Target minimum direct gap among crystals of space group R3m

Target: a minimum direct gap of 0.539 eV ± 0.100 eV, sought among 9 crystals of space group R3m. Each candidate is a separate r2SCAN0 calculation in VASP. Before these calculations, all geometries had been optimised using r2SCAN. For reference, the mean atomic mass of every candidate is given below.

```json
[
  {"candidate": "Al5Sb2As2P", "mean atomic mass (u)": 55.92},
  {"candidate": "BaAsH", "mean atomic mass (u)": 71.09},
  {"candidate": "Ga5Sb2As2P", "mean atomic mass (u)": 77.30},
  {"candidate": "B2PN", "mean atomic mass (u)": 16.65},
  {"candidate": "Al2PN", "mean atomic mass (u)": 24.74},
  {"candidate": "Sc4Al3N7", "mean atomic mass (u)": 25.63},
  {"candidate": "BaPH", "mean atomic mass (u)": 56.44},
  {"candidate": "InGaZnO4", "mean atomic mass (u)": 44.85},
  {"candidate": "In5Sb2As2P", "mean atomic mass (u)": 99.84}
]
```

Earlier results for crystals of space group R3m show that those with a higher mean atomic mass mostly have a smaller minimum direct gap, and this guided the choice of candidates. Starting with Ga5Sb2As2P, the calculated minimum direct gap is 1.045 eV. As the result exceeds the target, the next candidate has a higher mean atomic mass. In5Sb2As2P (99.84 u) yields 0.494 eV. The result lies within the tolerance, which makes this the crystal being looked for.